Among 10 crystals that contain lead, a crystal with a formation energy of −0.76 eV/atom, within 0.10 eV/atom, was sought. Candidates were calculated one after another using PET-MAD-S 1.6 in UPET.

For each candidate, mean nearest-neighbour distance was available from earlier calculations and is shown here.

| candidate | structure | mean nearest-neighbour distance (Å) |
|---|---|---|
| Si2SnPbC2 | P3m1 | 2.12 |
| ZnPbSe2 | I4/mcm | 2.68 |
| Nb6AlPb | Pm-3 | 2.64 |
| CsKPb2Br6 | Amm2 | 3.11 |
| CuPb4Se4S4 | R3m | 2.57 |
| GePb2C | P3m1 | 2.43 |
| Pb5Te4S | I4/mmm | 3.14 |
| Rb2PbClF6 | Fm-3m | 2.40 |
| Ag2GePbSe4 | I-4 | 2.53 |
| GeSnPb2C2 | P3m1 | 2.34 |

Earlier results for crystals that contain lead showed that those with a larger mean nearest-neighbour distance mostly had a lower formation energy. This guided the choice of candidates.

Starting with CuPb4Se4S4, the result was −0.21 eV/atom. The value was too high. The search moved to a larger mean nearest-neighbour distance with ZnPbSe2 (2.68 Å), which gave −0.62 eV/atom. Since the last result exceeded the target, CsKPb2Br6 was tried next, as its mean nearest-neighbour distance of 3.11 Å was larger. It gave −1.57 eV/atom. The search ended without a match. Based on the results so far and the rule that guided the search, the wanted crystal was expected to have a mean nearest-neighbour distance between 2.68 Å and 3.11 Å, but none of the untried candidates fell in that range. The closest result was that of ZnPbSe2, at −0.62 eV/atom.